Searching crystals of space group P-62m for a given minimum direct gap

Task: search 10 crystals of space group P-62m for a minimum direct gap of 2.1 eV within 0.1 eV, running PBE in Quantum ESPRESSO for one candidate at a time. The mean atomic mass of each candidate is already known:

```
candidate  mean atomic mass (u)
K5NaTe3                    66.8
NaS                        27.5
KS                         35.6
KO                         27.5
K5NaSe3                    50.6
Sc5GaN6                    31.5
BaBPF10                    28.4
K5NaS3                     35.0
NaO                        19.5
NaSrP                      47.2
```

Earlier results for crystals of space group P-62m show that a higher mean atomic mass mostly goes with a smaller minimum direct gap. This guides the choice.

First, Sc5GaN6. Its minimum direct gap comes out as 0.9 eV.

Too low, so the next pick has a lower mean atomic mass: NaO, 19.5 u, giving 2.2 eV.

This is the crystal sought, found after two runs.